Using PET-OMAD-S in UPET 0.3.1, I searched 9 crystals of space group C2/m that contain hydrogen for a density of 6.09 g/cm³, within 0.30 g/cm³, one calculation at a time. I started from the known mean atomic mass of each candidate:

```
candidate  mean atomic mass (u)
Na3HF2                       18
Li6H5F                        5
HfPbH6                       49
Cu2H                         43
Li2HF                         8
CaHfH6                       28
Ta2H                        121
BaHfH6                       40
V2H                          34
```

To pick the next candidate, I leaned on a pattern seen in earlier results for crystals of space group C2/m that contain hydrogen: where the mean atomic mass is higher, the density is mostly higher as well.

1. First up is BaHfH6, with a density of 7.14 g/cm³.
2. The result is above the target, so I picked V2H, whose mean atomic mass is lower at 34 u. It gives 6.13 g/cm³.

With this, the search is over: this crystal is the one I was after.